At which pressure does the lattice parameter a of TaNbO5 (Immm) come to 3.8674 Å? The tolerance is 0.0020 Å. Runs are done with MACE-MPA-0 in MACE. Calculations can be done for 0, 1.5, 3 and 4.5 GPa and for no other settings.

Run 1, at 0 GPa: 3.8908 Å. Current value: too high. Since pressure usually shortens the lattice parameters, the search moves toward 3 GPa. The run at 3 GPa gives 3.8671 Å. The value is within the tolerance. The target was 3.8674 Å. Runs made: two runs.